To find the biaxial strain in the (11-20) plane at which Hf2S (P6_3/mmc) has a volume per atom of 19.77 Å³ (within 0.02 Å³), calculations were run with PBE using GPAW. Within this data set, results can only be looked up at -0.5, 0, +0.5 and +1 %.

At 0 %, the first calculation gives 19.56 Å³.

The current value is too low, and stretching a crystal usually gives it more volume. The search therefore moves to +0.5 %, which gives 19.67 Å³.

A straight line through the last two runs reaches the target at about +0.95 %. The nearest available setting is +1 %, which gives 19.78 Å³.

This is within the tolerance, and the search ends after three runs.